## Locating the pressure at which TaNbC2 (P-6) reaches a set mean nearest-neighbour distance

Find the pressure for which the mean nearest-neighbour distance of TaNbC2 (P-6) is 2.1533 Å, to within 0.0009 Å. The mean nearest-neighbour distance comes from PBE calculations in GPAW. The available settings are 0, 2.5, 5, 7.5 and 10 GPa. There are no runs at any other setting.

We start at 0 GPa. That gives 2.1675 Å.

We know that pressure usually brings the atoms closer together. With the current value too high, that points to 2.5 GPa, and the run there gives 2.1627 Å.

On a straight line through the last two results, the target sits at about 7.4 GPa. At 7.5 GPa, the nearest setting, we get 2.1539 Å.

That is close enough to 2.1533 Å, within the tolerance, so the search ends after three runs.